The question is which of 11 crystals of space group Pm-3 has a mean nearest-neighbour distance of 3.031 Å, within 0.020 Å. Candidates were calculated one after another with PBE using GPAW. Known values of mean atomic mass for the candidates are given in the table.

| candidate | mean atomic mass (u) |
|---|---|
| Hf6GaPb | 168 |
| V6AlAs | 51 |
| Nb6SnPb | 110 |
| V6AlP | 45 |
| Lu6CdAu | 170 |
| AlPtMo6 | 100 |
| V6FeGe | 54 |
| V6GaPb | 73 |
| V6GeSn | 62 |
| Mn6AlSi | 48 |
| Cr6AlSi | 46 |

Among crystals of space group Pm-3, a higher mean atomic mass has been found in earlier results to go mostly with a larger mean nearest-neighbour distance, and the choice of candidates was guided accordingly.

1. The first candidate is V6FeGe, whose mean nearest-neighbour distance was calculated as 2.378 Å.
2. A crystal with a higher mean atomic mass was needed after this low value, and Lu6CdAu, at 170 u, was calculated, giving 3.026 Å.

With 3.026 Å, Lu6CdAu lies within the tolerance of the target. The search required two runs.